For CdSnO3 (R32), we look for the biaxial strain in the (11-20) plane that gives a strain normal to the plane of 1.698 % within 0.200 %. The strain normal to the plane is calculated with PBEsol, using VASP 6.6.1. Runs can be done at -1.6, -0.8, +0.8 and +1.6 %, and at no other setting.

Starting at +0.8 %, the calculation gives −0.834 %.

The next run uses −0.8 % and gives 0.836 %. This choice follows from two facts: the value so far is too low, and a crystal that is stretched in a plane usually gets thinner across it.

The linear estimate from the last two runs is about −1.63 %. At −1.6 %, the nearest available setting, the result is 1.661 %.

This meets the target: at −1.6 %, the result is 1.661 %.

For reference, the runs described so far are given below in the order of calculation.

\begin{tabular}{lr}
\hline
strain (\%) & normal strain (\%) \\
\hline
0.8 & -0.834 \\
-0.8 & 0.836 \\
-1.6 & 1.661 \\
\hline
\end{tabular}